It was to be determined at which biaxial strain in the (11-20) plane the density of La2MgWO6 (R-3) comes to 7.41 g/cm³ within 0.01 g/cm³. Calculations were performed with VASP at the PBE level. No runs can be carried out except at 0, +1.2, +2.4 and +3.6 %.

The starting point was 0 %, for which 7.60 g/cm³ was found.

A value that is too high has been obtained up to this point. Since stretching a crystal usually lowers its density, the setting +2.4 % is selected next, and the result is 7.41 g/cm³. The target of 7.41 g/cm³ is thus met within the tolerance, and the search is ended after two runs.